We sought the biaxial strain in the (001) plane at which the minimum direct gap of ZrTi3O8 (C2/m) reaches 2.01 eV to within 0.01 eV, using LDA calculations in VASP 6.6.1. Runs are available at -2, -1, 0, +1 and +2 % and at no other settings.

The first calculation, at 0 %, gave 1.93 eV. The result lies below the target. To establish the trend, a second point was calculated at -1 %, giving 2.01 eV. The search therefore converged at -1 %, with 2.01 eV, after two runs.